At which biaxial strain in the (11-20) plane does the mean nearest-neighbour distance of Ir3RuO8 (R-3) reach 2.0150 Å within 0.0005 Å? Determined by calculations with PBE in CP2K 2026.2. Only the settings 0, +1, +2 and +3 % are available for runs.

First run at 0 % gives 2.0052 Å. The value so far is too low. Since stretching a crystal usually moves its atoms apart, the next setting is +2 %, which gives 2.0129 Å. The last two runs, joined by a straight line, put the target near +2.5 %. At +3 %, the closest setting available: 2.0148 Å. The search is complete after three runs, as this result lies within tolerance.